At what biaxial strain in the (001) plane does the minimum optical phonon frequency of SiSn (C2/c) reach 16.6 cm⁻¹, to within 0.5 cm⁻¹? We answer this with calculations using GFN1-xTB in tblite 0.8.0. The set of available settings is limited to -1, -0.5, 0, +0.5 and +1 %.

A first run at 0 % yields 19.1 cm⁻¹.

The result is above the target. To find which way to go, we make a second run at +0.5 %, which gives 21.5 cm⁻¹.

A straight line through the last two runs reaches the target at about −0.52 %. The nearest available setting is −0.5 %, which gives 16.8 cm⁻¹.

This result is close enough to the target, so no further runs are needed.